Out of 11 crystals that contain fluorine, one is sought whose minimum direct gap equals 3.01 eV within 0.20 eV. The minimum direct gap is computed candidate by candidate with r2SCAN in the unnamed code.

The candidates and their known mean atomic masses are listed below.

| candidate | structure | mean atomic mass (u) |
|---|---|---|
| Rb2KAsF6 | Fm-3m | 40 |
| PbF2 | fluorite | 82 |
| SrF2 | fluorite | 42 |
| CaF2 | fluorite | 26 |
| NaHF2 | R-3m | 15 |
| LiF | rock salt | 13 |
| MnTlF3 | cubic perovskite | 63 |
| CsBrF | I4/mmm | 77 |
| Rb2GeF6 | P-3m1 | 40 |
| ZnF2 | anatase | 34 |
| KF | rock salt | 29 |

For crystals that contain fluorine, the minimum direct gap has mostly decreased as the mean atomic mass increased in earlier results. The choice of the next candidate follows this pattern.

The calculation begins with KF and yields 6.91 eV. Too high a value calls for a higher mean atomic mass. The candidate MnTlF3, with 63 u, is calculated next and gives 2.87 eV. This crystal is therefore the one sought, and the search ends.